We look for a formation energy of -2.380 eV/atom, within 0.100 eV/atom, among 14 crystals of space group R-3. The formation energy is calculated with PBEsol in the unnamed plane-wave code, one candidate at a time. Earlier calculations give the mean nearest-neighbour distance of each candidate. Here they are.

| candidate | mean nearest-neighbour distance (Å) |
|---|---|
| La2CdSiO6 | 1.9633 |
| Mg3TeO6 | 1.9602 |
| La2MgTiO6 | 2.0443 |
| Lu3GaO6 | 2.0569 |
| La2ScAlO6 | 2.0242 |
| MgGeSe3 | 2.5649 |
| NiAu5Sn6 | 2.6947 |
| MgSnSe3 | 2.6556 |
| La2SnPbO6 | 2.1787 |
| Ba2SrRuO6 | 2.1147 |
| MgSiSe3 | 2.4933 |
| TaW6N7 | 2.1143 |
| RbBiF6 | 2.1361 |
| MgGeS3 | 2.4111 |

Earlier results for crystals of space group R-3 show that those with a larger mean nearest-neighbour distance mostly have a higher formation energy. We use this to guide the choice.

1. First up is MgGeS3, with a formation energy of -0.701 eV/atom.
2. That is too high. So next we pick a crystal with a smaller mean nearest-neighbour distance: Lu3GaO6, at 2.0569 Å. It gives -3.185 eV/atom.
3. Draw a straight line through the last two results. It reaches the target near a mean nearest-neighbour distance of 2.1717 Å. The closest remaining candidate is La2SnPbO6 (2.1787 Å), and it gives -2.420 eV/atom.

The search is over after three runs: this crystal is the one we were looking for.